Finding the biaxial strain in the (001) plane that gives GaAlN2 (Cm) a desired minimum direct gap

The question here is at which biaxial strain in the (001) plane the minimum direct gap of GaAlN2 (Cm) reaches 2.626 eV, within 0.020 eV. Calculations with PBE in VASP are used to answer it. Calculations are available only at the following settings: -1.2, 0, +1.2 and +2.4 %.

We begin at 0 % and obtain 2.740 eV. The value is above the target, but a single run does not show the direction, so we try +1.2 % next and obtain 2.632 eV. Since this agrees with 2.626 eV within the tolerance, the search is complete after two runs.